Which of 9 films with (010) faces that contain selenium has an ionisation energy of 5.25 eV, within 0.05 eV? Candidates were calculated one at a time with PBE in VASP 6.6.1.

The candidates, with their band gap from earlier calculations, were as follows.

<table>
<tr><th>candidate</th><th>crystal structure</th><th>film</th><th>band gap (eV)</th></tr>
<tr><td>BeCd2Se2S(010)</td><td>Imm2</td><td>18.4 Å</td><td>1.221</td></tr>
<tr><td>BaAg2SnSe4(010)</td><td>I222</td><td>11.6 Å</td><td>1.091</td></tr>
<tr><td>ZnCd3Se2S2(010)</td><td>Cm</td><td>8.4 Å</td><td>1.593</td></tr>
<tr><td>BiSb3Te5Se(010)</td><td>Cm</td><td>4.3 Å</td><td>1.480</td></tr>
<tr><td>Zn2Cd3Se3S2(010)</td><td>Cm</td><td>6.2 Å</td><td>1.700</td></tr>
<tr><td>Pb6Se5S(010)</td><td>C2/m</td><td>19.7 Å</td><td>0.352</td></tr>
<tr><td>Na2Au2TeSe(010)</td><td>Amm2</td><td>9.3 Å</td><td>1.989</td></tr>
<tr><td>Sc2GeTe3Se(010)</td><td>Imm2</td><td>8.8 Å</td><td>0.556</td></tr>
<tr><td>LaSeBr(010)</td><td>Pnma</td><td>4.5 Å</td><td>2.772</td></tr>
</table>

Among films with (010) faces that contain selenium, earlier results had shown that the ionisation energy was mostly higher where the band gap was larger. The candidates were picked with this in mind. Sc2GeTe3Se(010) came first and gave an ionisation energy of 4.64 eV. The value was below the target. A larger band gap was needed, and BiSb3Te5Se(010), at 1.480 eV, gave 5.01 eV. By a straight line through the last two points, the target lay at a band gap of about 2.079 eV. Among the remaining candidates Na2Au2TeSe(010) was nearest (1.989 eV) and gave 5.18 eV. This was too low, so a crystal with a larger band gap came next: LaSeBr(010), whose band gap was 2.772 eV. It gave 6.12 eV. The search ended without a match. From the results so far and the rule that guided the search, the wanted crystal was expected to have a band gap between 1.989 eV and 2.772 eV, but none of the untried candidates fell in that range. The closest result was that of Na2Au2TeSe(010), at 5.18 eV.